Finding the strain along [010] under uniaxial stress that gives Rb2Cr2O7 (C2/c) a target volume per atom

We want to find the strain along [010] under uniaxial stress at which Rb2Cr2O7 (C2/c) has a volume per atom of 16.005 Å³, give or take 0.040 Å³. The runs use LDA in Quantum ESPRESSO 7.5. The settings available for a run are -3, -1.5, 0, +1.5 and +3 %, and nothing in between.

At +3 %, the first calculation comes out at 16.345 Å³. The result so far is too high. Since stretching a crystal usually gives it more volume, the next run moves to 0 %, which gives 16.025 Å³. This meets the target within the tolerance. The search took two runs in total.